The biaxial strain in the (001) plane is sought at which the volume per atom of K2PtBr4 (P4/mmm) reaches 33.34 Å³, within 0.09 Å³. This is answered by calculations with r2SCAN in VASP. Runs are possible only at -2, -1, 0, +1 and +2 %.

The search is started at −1 %. The result is 33.50 Å³.

The present value is too high. The side to search is set by a known relation: stretching a crystal usually gives it more volume. Accordingly −2 % is used. It yields 33.05 Å³. Between −2 % and −1 %, no further settings are available. The target of 33.34 Å³ falls between their results, but neither is within the tolerance. The closer value, 33.50 Å³, is given by −1 %. By a straight line between the two results, the target would be reached at about −1.4 %.